**Search among sheets that contain manganese for a given ionisation energy**

Target for this search: an ionisation energy of 4.60 eV, within 0.06 eV, among 8 sheets that contain manganese. The candidates are calculated one by one with PBE in Quantum ESPRESSO. Earlier calculations provide the mean nearest-neighbour distance for every candidate, as given in the following table.

```
candidate    mean nearest-neighbour distance (Å)
La2MnTe2Se2                                2.935
MnI2                                       2.914
MnFeP2S6                                   2.145
MnBi2Te2Se2                                2.889
MnBiSbTe4                                  2.979
MnCl2                                      2.550
MnSb2Te2Se2                                2.843
Mn2CrO6                                    1.917
```

For sheets that contain manganese, previous results indicate that the ionisation energy is mostly lower when the mean nearest-neighbour distance is larger. This is used to order the candidates.

For MnI2, the first candidate, the calculation gave 5.50 eV.

As the value is too high, the search moved to a larger mean nearest-neighbour distance, choosing MnBiSbTe4 (2.979 Å). The calculation gave 4.59 eV.

This identifies the crystal in question, and no further candidates were examined.